The question here is at which biaxial strain in the (100) plane the mean nearest-neighbour distance of InAg2 (Pmm2) reaches 2.901 Å, within 0.002 Å. Calculations with PBE+D3 in CP2K are used to answer it. Only the settings -1.2, 0, +1.2 and +2.4 % can be used for the calculations.

The first run, at 0 %, gives 2.920 Å. With the result too high, the choice of the next setting follows from the fact that stretching a crystal usually moves its atoms apart. Running -1.2 % gives 2.902 Å. That result is close enough to 2.901 Å, and the search stops.